Finding a crystal with a wanted volume per atom among crystals that contain strontium

The question here is which of 9 crystals that contain strontium has a volume per atom of 19.1 Å³, within 0.7 Å³. We calculate the volume per atom one candidate at a time, with r2SCAN in the unnamed plane-wave code. To guide the choice, here is the known mean atomic mass of each candidate.

| candidate | structure | mean atomic mass (u) |
|---|---|---|
| SrGeO3 | cubic perovskite | 41.65 |
| Ba2SrF6 | P-3m1 | 52.92 |
| SrMg3 | Fm-3m | 40.13 |
| Ba2SrPt3Sb3 | R32 | 145.87 |
| SrCaTi2O6 | P4/mmm | 31.94 |
| SrCa5Li3Pt3 | Cm | 74.51 |
| KSrTi2O6 | P4/mmm | 31.84 |
| Sr3Ti2RuO9 | P4/mmm | 40.24 |
| SrMgTi2O6 | Fm-3m | 30.37 |

For crystals that contain strontium, earlier calculations suggest that mean atomic mass and volume per atom tend to rise together. The choice of the next candidate follows this trend.

To begin, we calculate SrMgTi2O6 and obtain 11.5 Å³.

The result is below the target. Next is SrCa5Li3Pt3, whose mean atomic mass is higher at 74.51 u, and it comes out at 28.5 Å³.

Going by a straight line through the last two points, the target should sit at a mean atomic mass of about 50.10 u. The best match still available is Ba2SrF6, with 52.92 u. Its result is 18.6 Å³.

Since the value is within the tolerance, this is the crystal the search was meant to find.